The task is to find a crystal with a minimum direct gap of 1.87 eV among 10 crystals that contain aluminium. A result within 0.05 eV counts. We run MS2 in GPAW, one candidate at a time. The crystal structures were relaxed beforehand, with PBEsol.

To guide the choice, we use the mean atomic mass. It is known for all candidates, as listed below.

```
candidate,mean atomic mass (u)
AlIn3P4 (P3m1),61.9
Al2Se3 (R3),58.2
BaZrAl2O6 (P4/mmm),37.9
ScAl4InN6 (P3m1),29.3
AlBiO3 (P4mm),56.8
AlGa2As3 (Cm),65.2
GaAlP2 (R3m),39.7
Al2Te3 (R3),87.4
Al5InAs6 (P3m1),58.3
GaAlSb2 (P3m1),85.1
```

Among crystals that contain aluminium, a higher mean atomic mass mostly goes with a smaller minimum direct gap. This guides our choice.

Candidate one is AlIn3P4, with a result of 1.58 eV. Since the value is too low, a crystal with a lower mean atomic mass is chosen next. This is Al2Se3, with 58.2 u, and it gives 1.86 eV. We have found the crystal we were looking for. The search is over.